We want the uniaxial strain along z at which MgB2 (P6/mmm) has a pressure of −2.5 GPa, give or take 0.2 GPa, and find it with PBEsol in the unnamed plane-wave code. The runs are restricted to -3, -2.5, -2, -1.5, -1, -0.5, +0.5, +1, +1.5, +2, +2.5 and +3 %. No other settings can be used.

Starting at −2.5 %, the result is 3.1 GPa. So far the result is too high, and we know that stretching a crystal lowers the pressure in it. That points to −1.5 % as the next setting. It gives 1.8 GPa. From a straight line through the last two runs, the target should lie near +1.81 %. A run at +2 %, the nearest setting on offer, gives −2.1 GPa. On a straight line through the two most recent points, the target would be met at about +2.36 %. The closest available setting, +2.5 %, gives −2.6 GPa. This meets the target of −2.5 GPa within the tolerance, so no further runs are needed.